## Matching a required maximum zone-centre phonon frequency without LO shift within a set of crystals of space group P-3m1 that contain selenium

Our goal is a crystal with a maximum zone-centre phonon frequency without LO shift of 123.5 cm⁻¹, allowing 6.0 cm⁻¹ either way. There are 16 crystals of space group P-3m1 that contain selenium to choose from, and each calculation, done with PET-OMAD-S in UPET 0.3.1, covers one of them. The table below lists the volume per atom of each candidate, known from earlier calculations.

```json
[
  {"candidate": "HgPb2SeS2", "volume per atom (Å³)": 24.53},
  {"candidate": "CdPb2Se3", "volume per atom (Å³)": 26.24},
  {"candidate": "Ba2NiPtSe6", "volume per atom (Å³)": 24.34},
  {"candidate": "Pb3TeSe2", "volume per atom (Å³)": 30.03},
  {"candidate": "Ca2MgSe3", "volume per atom (Å³)": 23.48},
  {"candidate": "Sn3Te2Se", "volume per atom (Å³)": 29.34},
  {"candidate": "CdPb2SeS2", "volume per atom (Å³)": 24.36},
  {"candidate": "BeCd5Se6", "volume per atom (Å³)": 20.99},
  {"candidate": "Cd3Te2Se", "volume per atom (Å³)": 25.41},
  {"candidate": "Zn2PbSe2S", "volume per atom (Å³)": 20.40},
  {"candidate": "RbAu3Se2", "volume per atom (Å³)": 27.94},
  {"candidate": "Sr2TiNbSe6", "volume per atom (Å³)": 24.00},
  {"candidate": "GePb2Se3", "volume per atom (Å³)": 25.98},
  {"candidate": "Cd6SeS5", "volume per atom (Å³)": 20.15},
  {"candidate": "Cd3SeS2", "volume per atom (Å³)": 20.59},
  {"candidate": "GaIn2Se3", "volume per atom (Å³)": 23.28}
]
```

This trend holds for crystals of space group P-3m1 that contain selenium in earlier results: a larger volume per atom mostly comes with a lower maximum zone-centre phonon frequency without LO shift. It helps us decide which candidate to try.

Starting with BeCd5Se6, we get 319.9 cm⁻¹. That's above the target. Next is Pb3TeSe2, whose volume per atom is larger at 30.03 Å³, and it gives 127.4 cm⁻¹. So this crystal is the one we were looking for.